**Selecting among crystals of space group C2/c by formation energy**

There are 11 crystals of space group C2/c to choose from. We look for one with a formation energy of -2.903 eV/atom, within 0.090 eV/atom, calculating one candidate at a time with PBEsol in VASP. We know the mean atomic mass of all candidates beforehand. It is given in the table.

<table>
<tr><th>candidate</th><th>mean atomic mass (u)</th></tr>
<tr><td>InAuS3</td><td>81.59</td></tr>
<tr><td>Ba2CdO3</td><td>72.51</td></tr>
<tr><td>LiAlSi2O6</td><td>18.61</td></tr>
<tr><td>Ag2AsO3F</td><td>51.09</td></tr>
<tr><td>AuSi2Sb2</td><td>99.33</td></tr>
<tr><td>ZnSi2SnO6</td><td>33.63</td></tr>
<tr><td>Ba2ZnO3</td><td>64.67</td></tr>
<tr><td>Ba2HgO3</td><td>87.21</td></tr>
<tr><td>HfTi2CN2</td><td>52.37</td></tr>
<tr><td>GaCuW2O8</td><td>52.41</td></tr>
<tr><td>AlCuAg2</td><td>76.57</td></tr>
</table>

Earlier results for crystals of space group C2/c show that those with a higher mean atomic mass mostly have a higher formation energy. This trend guides the choice of the next candidate.

For Ag2AsO3F, the first candidate, the calculation yields -0.886 eV/atom. This is too high, so a crystal with a lower mean atomic mass comes next. It is LiAlSi2O6, with a mean atomic mass of 18.61 u, and it gives -2.890 eV/atom. The result falls within the tolerance around the target. This crystal is therefore the one looked for, found after two runs.